Target: a density of 4.6 g/cm³, within 0.2 g/cm³. Candidates: 10 crystals of four elements. Each is calculated in turn with MACE-MPA-0 in MACE 0.3.16. For each candidate, the mean atomic mass is already known. It is given below.

| candidate | structure | mean atomic mass (u) |
|---|---|---|
| Ba2LaIrO6 | Fm-3m | 70 |
| Sc4GaIn2N7 | Imm2 | 41 |
| Hf8B3NO4 | R-3m | 96 |
| Sr3Ti2SnO9 | P-3m1 | 41 |
| SrCaTi2O6 | I-42m | 32 |
| Zr2HfTiSe8 | P-42m | 87 |
| ZrSnPb2O6 | P4mm | 72 |
| ZrHfTaO6 | P-3m1 | 61 |
| MgZn2GeO4 | Cm | 36 |
| SrTaNO2 | Pmc2_1 | 63 |

Earlier results for crystals of four elements show a trend. Those with a higher mean atomic mass mostly have a higher density. This guides the choice of candidates. The first candidate is Sc4GaIn2N7. Its density comes out as 5.9 g/cm³. Since the value is too high, SrCaTi2O6 follows. Its mean atomic mass of 32 u is lower. The calculation gives 4.5 g/cm³. This is the crystal looked for. The search concludes.